Selecting from crystals of two elements by product of resistivity and mean free path

Among 13 crystals of two elements, the aim is a product of resistivity and mean free path of 7.814 ×10⁻¹⁶ Ω m² within 0.400 ×10⁻¹⁶ Ω m². Candidates are calculated one after another with PBEsol in VASP 6.6.1. Listed below is the volume per atom for each candidate, as found in earlier calculations.

```
candidate	structure	volume per atom (Å³)
AgPt5	P4/mmm	15.24
Li3Cu	Cu3Au type	14.73
MnAu	CsCl type	15.44
Ti2In	I4/mmm	18.08
Al3In	Cu3Au type	18.64
Sc2C	CdI2 type	17.59
MoB2	P6/mmm	8.64
Pt3Rh	Cmmm	14.64
CuW	P4/mmm	13.59
NiRu2	I4/mmm	12.49
NaHg2	P6/mmm	23.35
CoPd	P4/mmm	12.67
LaRh2	cubic Laves	18.13
```

Guiding the choice is a trend seen in earlier results for crystals of two elements: a larger volume per atom mostly goes with a larger product of resistivity and mean free path.

Starting with CoPd, the calculation gives 6.243 ×10⁻¹⁶ Ω m². For CuW, chosen for its larger volume per atom of 13.59 Å³ after a result that was too low, the calculation gives 6.008 ×10⁻¹⁶ Ω m². Contrary to the rule of thumb, the result for CuW is further from the target. The volume per atom alone does not settle the matter, and the search proceeds. For AgPt5, chosen for its larger volume per atom of 15.24 Å³ after a result that was too low, the calculation gives 5.908 ×10⁻¹⁶ Ω m². Against the rule of thumb, AgPt5 moved the result away from the target. Clearly the volume per atom is not the only factor, and the search goes on. Since the result is too low, the next candidate has a larger volume per atom. Sc2C, with 17.59 Å³, gives 15.293 ×10⁻¹⁶ Ω m². From a linear estimate through the last two results, the target lies near a volume per atom of 15.72 Å³. The closest remaining candidate is MnAu, at 15.44 Å³, which gives 7.718 ×10⁻¹⁶ Ω m². With this crystal found, the search is complete after five runs.